Among 13 crystals of space group R3m, the aim is to find a crystal with a maximum zone-centre phonon frequency without LO shift of 131.21 cm⁻¹, within 20.00 cm⁻¹. Each candidate is calculated in turn, using PET-MAD-S 1.6 in UPET. The mean atomic mass of every candidate is already known and is listed in the table below.

```
candidate,mean atomic mass (u)
SiGe,50.36
HfSiGe2,87.96
AlIn4As4P,81.69
AlB4As2P3,31.30
In5SbAsP3,86.37
Mg2ZnHgTe4,103.12
Si3Ge2Sn5,82.31
Ge4Sn2Pb3C,116.16
HgSnBi2,184.31
TiTa2NbC4,68.84
TlBiTeSe,154.98
Mg3PbTe2Se2,86.66
Cd2AsCl,83.80
```

For crystals of space group R3m, a higher mean atomic mass has mostly been found together with a lower maximum zone-centre phonon frequency without LO shift in earlier results. The search uses this to decide which candidate to calculate next.

The first candidate is Cd2AsCl, whose maximum zone-centre phonon frequency without LO shift comes out as 226.01 cm⁻¹.

With the last result too high, Mg2ZnHgTe4 is chosen next for its higher mean atomic mass of 103.12 u. Its calculation gives 294.07 cm⁻¹.

For Mg2ZnHgTe4 the value moved away from the target, which the rule of thumb did not predict. The mean atomic mass therefore does not decide the outcome alone, and the search continues. Since the result lies above the target, a crystal with a higher mean atomic mass is taken next: TlBiTeSe, at 154.98 u, which gives 126.30 cm⁻¹.

With this value the crystal meets the requirement, and no further candidates need to be calculated.